## Picking one of the crystals that contain nitrogen by its mean nearest-neighbour distance

Out of 10 crystals that contain nitrogen, which has a mean nearest-neighbour distance of 1.5413 Å, within 0.0300 Å? I computed candidates one after another with rev-vdW-DF2 in CP2K 2026.2.

Each candidate's mean atomic mass is known in advance:

```json
[
  {"candidate": "MoN (rock salt)", "mean atomic mass (u)": 54.98},
  {"candidate": "Nb3Al2GaN8 (Pm)", "mean atomic mass (u)": 36.75},
  {"candidate": "SrCN2 (R-3m)", "mean atomic mass (u)": 31.91},
  {"candidate": "AlBN2 (P-62m)", "mean atomic mass (u)": 16.45},
  {"candidate": "ZrN (NiAs type)", "mean atomic mass (u)": 52.62},
  {"candidate": "Os2N3F3 (C2)", "mean atomic mass (u)": 59.93},
  {"candidate": "TiMoN2 (P4/mmm)", "mean atomic mass (u)": 42.96},
  {"candidate": "ZrHfCN (P2/m)", "mean atomic mass (u)": 73.93},
  {"candidate": "AlBPN (P-6m2)", "mean atomic mass (u)": 20.69},
  {"candidate": "TaMoCN (Cm)", "mean atomic mass (u)": 75.73}
]
```

For crystals that contain nitrogen, previous calculations show mean atomic mass and mean nearest-neighbour distance mostly rising together: a higher mean atomic mass, a larger mean nearest-neighbour distance. The choice follows from that.

The first candidate is ZrHfCN, with a mean nearest-neighbour distance of 2.3024 Å. Since the value is too high, the next candidate is AlBN2, whose mean atomic mass is lower (16.45 u). Result: 1.5578 Å. That is the one, so no further candidates need to be checked.